### Share of Ge replaced by Sn as a handle on the density of Ge (diamond)

Here's a search for the share of Ge replaced by Sn at which Ge (diamond) has a density of 5.510 g/cm³ (tolerance 0.020 g/cm³). All runs are r2SCAN+rVV10, done in VASP 6.6.1. Only 0, 37.5, 50, 75 and 100 % are available as settings for the runs, so intermediate values can't be checked directly.

First run: 0 %, giving 5.298 g/cm³. Since the first run used an extreme setting and its value was too low, the search can only move one way from there. The next run, with 50 %, gave 5.572 g/cm³.

Going by a straight line through the previous two points, the target should be near 39 %. At 37.5 %, the nearest setting on offer, the result is 5.521 g/cm³. Good enough, as it's inside the tolerance, and the search ends there.